Biaxial strain in the (001) plane and the density of Hf2TiMoSi4 (Pm): locating a target value

We want the density of Hf2TiMoSi4 (Pm) to be 8.13 g/cm³, within 0.02 g/cm³. The question is which biaxial strain in the (001) plane gives this. Calculations with r2SCAN in VASP 6.6.1 answer it. The allowed settings are -2, -1, 0, +1 and +2 %. We cannot run a calculation at any other setting.

Start with -2 %. The calculation returns 8.29 g/cm³. We have a value that is too high. It is known that stretching a crystal usually lowers its density. This points to 0 % as the next setting. That run gives 8.13 g/cm³. This meets the target of 8.13 g/cm³ within the tolerance. The search took two runs.